# Search among crystals of space group Cmc2_1 for a target band gap

Among 10 crystals of space group Cmc2_1, one with a band gap of 5.93 eV (tolerance 0.20 eV) is sought. Candidates are calculated one by one using r2SCAN+rVV10 in the unnamed plane-wave code.

Candidates and their known mean atomic masses:

| candidate | mean atomic mass (u) |
|---|---|
| AlIn2N3 | 49.8 |
| BaZnF4 | 46.5 |
| Ga3AsN2 | 52.0 |
| GaIn2N3 | 56.9 |
| Hf3CoNiSi3 | 92.2 |
| TaAlO4 | 45.3 |
| Cu2GeSe2S | 65.0 |
| Si2N2O | 20.0 |
| Li2SiO3 | 15.0 |
| Cu2SiS3 | 41.9 |

In earlier results for crystals of space group Cmc2_1, mean atomic masses and band gaps mostly moved in opposite directions: a higher mean atomic mass, a smaller band gap. This trend guides the selection here.

Starting with BaZnF4, the calculated band gap is 5.38 eV. This is too low, so a crystal with a lower mean atomic mass is next: Cu2SiS3, with 41.9 u. It gives 1.52 eV. Against the rule of thumb, the result for Cu2SiS3 increased the distance to the target. Mean atomic mass does not account for everything, so further candidates are calculated. Since the result is below target, Li2SiO3 is chosen for its lower mean atomic mass of 15.0 u. It gives 6.05 eV. This is the crystal that was looked for, and the search ends.